## Selecting one of the films that contain silver by electron affinity

The aim was to find, among 13 films that contain silver, one whose electron affinity is 3.91 eV to within 0.07 eV. I used PBE in GPAW and calculated one candidate at a time. All calculations start from structures that I relaxed earlier with PBEsol. The table below lists the band gap of each candidate, taken from earlier calculations.

```
candidate,crystal structure,film,band gap (eV)
LiAg2BrCl2(11-20),P3m1,5.8 Å,2.13
LiAgCl2(11-20),R-3m,3.7 Å,3.97
Ag2Se(100),Cmcm,9.2 Å,1.36
YAgTe2(100),P-42_1m,13.8 Å,0.89
GaAgSe2(110),I-42d,8.4 Å,1.45
Li3Ag2I5(001),–,"15 Å, Ag at the surface",1.03
AgAsO2(001),C2,6.3 Å,2.24
AgAuI2(11-20),R3m,4.6 Å,1.59
Ag2IBr(11-20),R3m,4.5 Å,2.07
NaAgCl2(110),P4/mmm,11.0 Å,1.49
Li2AgCl3(010),Immm,13.1 Å,2.83
AgCl(110),rock salt,21.2 Å,0.89
InAgTeS(11-20),R3m,4.0 Å,2.56
```

For films that contain silver, earlier results indicate that a larger band gap mostly goes with a smaller value of electron affinity, and I chose the candidates with this in mind.

I started with LiAgCl2(11-20), which gives 3.12 eV.

The result lies below the target, so the next candidate was Li2AgCl3(010), with a smaller band gap of 2.83 eV. Its result is 2.63 eV.

Here the result for Li2AgCl3(010) went against the rule of thumb, away from the target. Since the band gap does not settle it, the search continues. Since the result is too low, the next candidate has a smaller band gap. I chose Li3Ag2I5(001) (1.03 eV), which gives 3.94 eV.

This is the crystal sought, with a value that matches 3.91 eV within the tolerance.